Among 10 crystals that contain oxygen, one with a shear modulus of 14 GPa within 3 GPa is searched for. Each candidate is calculated in turn with MACE-MPA-0+D3(BJ) using MACE.

The formation energy of each candidate is known from earlier calculations and is listed below.

| candidate | structure | formation energy (eV/atom) |
|---|---|---|
| Zn2AlGa2InO8 | Cm | −2.077 |
| ZrGe2SnO6 | R3m | −2.057 |
| Hg2TeO4 | P2/c | −0.707 |
| Al3AsP2O12 | C2 | −2.614 |
| Zn3CdO4 | P-43m | −1.446 |
| SrCaZr2O6 | Cmmm | −3.440 |
| HfIn2GeO7 | Cm | −2.281 |
| BaHf2PbO6 | Pmm2 | −3.204 |
| Mg2Zn3HgO6 | C2 | −1.778 |
| BaSr2ZrTi2O9 | P-3m1 | −3.381 |

In choosing among the candidates, use is made of the observation that, for crystals that contain oxygen, a higher formation energy mostly goes with a lower shear modulus. For BaSr2ZrTi2O9, the first candidate, the shear modulus comes out as 99 GPa. Since the value is too high, Hg2TeO4 is calculated next for its higher formation energy of −0.707 eV/atom. The result is 8 GPa. Since the value is too low, Zn3CdO4 is calculated next for its lower formation energy of −1.446 eV/atom. The result is 31 GPa. The search is recorded as unsuccessful after three runs. The formation energy of the wanted crystal should lie between −1.446 eV/atom and −0.707 eV/atom, as inferred from the results and the rule that guided the search. Among the untried candidates, none has a formation energy in that range. Of the computed crystals, Hg2TeO4 came closest, at 8 GPa.